## Surface energy among films that contain molybdenum

Goal: a surface energy of 2.846 J/m², within 0.100 J/m². Candidates: 15 films that contain molybdenum. Method: r2SCAN in the unnamed code, one candidate per run. Earlier calculations provide the mean nearest-neighbour distance. The table shows it for each candidate.

```
candidate,crystal structure,film,mean nearest-neighbour distance (Å)
TaMoO4(100),Cmmm,10.4 Å,1.96
Ti3MoSi2C6(100),C2,14.5 Å,1.91
Ta5CoMo4(110),P4/mmm,6.8 Å,2.69
WMoSi4(100),Cmmm,6.7 Å,2.54
WMo5(100),P2/m,5.4 Å,2.52
MoN(10-10),P6_3/mmc,5.0 Å,2.08
Ta5W4Mo(110),P4/mmm,9.1 Å,2.74
HfMoN2(11-20),P-6m2,8.9 Å,2.11
TiCoMo(010),Ima2,5.8 Å,2.41
MoBiF6(10-10),R-3,4.9 Å,2.07
Ru2Mo(110),C2/m,5.2 Å,2.46
InMoO4(010),Cmmm,10.2 Å,1.99
TaMo(100),Cmmm,6.5 Å,2.63
CaMoO4(101),I4_1/a,9.5 Å,1.86
TaMo3N4(10-10),P-3m1,12.3 Å,2.14
```

Earlier results for films that contain molybdenum show that a larger mean nearest-neighbour distance mostly goes with a higher surface energy. We use this to choose. Start with TaMo(100). The result is 3.565 J/m². This is too high, so we need a smaller mean nearest-neighbour distance. TiCoMo(010) has 2.41 Å. Its result is 2.847 J/m². The result meets 2.846 J/m². This is the crystal we sought, found after two runs.